### Selecting a crystal with a target density of states near the Fermi level from films that contain iridium

Among 14 films that contain iridium, the aim was to find one with a density of states near the Fermi level of 1.046 states/eV per atom within 0.030 states/eV per atom. The density of states near the Fermi level was calculated for one candidate at a time with r2SCAN in VASP.

Previously calculated values of the mean nearest-neighbour distance for the candidates are summarised below.

| candidate | crystal structure | film | mean nearest-neighbour distance (Å) |
|---|---|---|---|
| IrW(100) | Pmma | 4.4 Å | 2.585 |
| BaIr2B2(101) | I4/mmm | 3.7 Å | 2.277 |
| Al4CoIr2(0001) | R-3m | 6.6 Å | 2.470 |
| Ti2NiIrSi2(100) | Pmn2_1 | 7.4 Å | 2.370 |
| Zr2Ir(101) | I4/mcm | 6.4 Å | 2.665 |
| Ir3W(0001) | P6_3/mmc | 6.6 Å | 2.649 |
| IrSi2(111) | fluorite | 9.8 Å | 2.426 |
| CdIr4(10-11) | R-3m | 9.5 Å | 2.651 |
| IrRu3(100) | Imm2 | 6.8 Å | 2.568 |
| Al3Ir(11-20) | R-3m | 7.2 Å | 2.563 |
| PdIrGe(100) | P4/nmm | 9.6 Å | 2.440 |
| NiIrSi4(11-20) | R-3m | 5.9 Å | 2.319 |
| GaNiIrBi(010) | Pmn2_1 | 10.5 Å | 2.491 |
| NiIrSi2(100) | Pmn2_1 | 5.2 Å | 2.288 |

Among films that contain iridium, earlier results showed that the density of states near the Fermi level was mostly higher where the mean nearest-neighbour distance was larger, and candidates were chosen accordingly.

The search began with GaNiIrBi(010), which gave 0.600 states/eV per atom. As the last result was too low, the search moved to a larger mean nearest-neighbour distance and took Zr2Ir(101) (2.665 Å), giving 1.042 states/eV per atom. This value agreed with the target of 1.046 states/eV per atom within the tolerance, and the crystal was taken as the one sought.